We vary the biaxial strain in the (001) plane for ZrTiPb2O6 (Pmm2). The goal is an in-plane stress of -2.228 GPa, within 0.300 GPa. The calculations use PBEsol in VASP 6.6.1. The calculations can be done only at -1.5, -0.75, +0.75 and +1.5 %.

We start at -0.75 %. The result is -1.295 GPa. Our value is too high. It is known that more stretching needs more tensile stress. This points to -1.5 % as the next setting. With -1.5 %, the value is -2.377 GPa. The result agrees with -2.228 GPa within the tolerance. The search ends after two runs. By interpolation between the runs, the value -2.228 GPa lies at about -1.397 %.